Task: find the pressure at which ZrPtAs2Cl2 (P2/m) has a lattice parameter b of 3.657 Å ± 0.010 Å, using r2SCAN+D3(BJ) in VASP. No setting other than 0, 1.5, 3, 4.5 and 6 GPa can be run.

The run at 0 GPa comes first and returns 3.913 Å. So far the result is too high, and pressure usually shortens the lattice parameters. The search therefore moves to 3 GPa and obtains 3.814 Å. A straight line through the last two runs reaches the target near 7.8 GPa. The nearest available setting is 6 GPa, which gives 3.652 Å. The result is close enough to 3.657 Å, and the search ends here.